The task is to find the biaxial strain in the (001) plane at which HfNbC2 (P4/mmm) has a maximum zone-centre phonon frequency without LO shift of 641 cm⁻¹, to within 2 cm⁻¹. Each run uses PBE in CP2K. Runs can only be done at 0, +1.5, +3 and +4.5 %. Nothing in between is available.

Starting at 0 %, the calculation returns 609 cm⁻¹.

Run 1 was at an end of the available range. The value was too low. The search continues on the one remaining side. Setting +1.5 % gives 621 cm⁻¹.

A straight line through the last two runs reaches the target at about +4.0 %. The nearest available setting is +4.5 %, which gives 642 cm⁻¹.

This meets the tolerance, which ends the search after three runs.